This part searches for a value of the biaxial strain in the (001) plane that brings the strain normal to the plane of FeCu2SiTe4 (Fmm2) to -1.83 %. Results within 0.20 % count as a match. The method is PBEsol, and the program is GPAW. Runs are possible only at the following settings: -1.6, -0.8, +0.8 and +1.6 %.

The search begins at -1.6 %. Here the result is 1.92 %. So far the result is too high. Since a crystal that is stretched in a plane usually gets thinner across it, the next setting should be -0.8 %. The run with -0.8 % gives 0.97 %. A linear estimate from the last two runs puts the target near +1.56 %. The closest setting I can use is +1.6 %. The result there is -1.93 %. This is within the tolerance. The search is complete.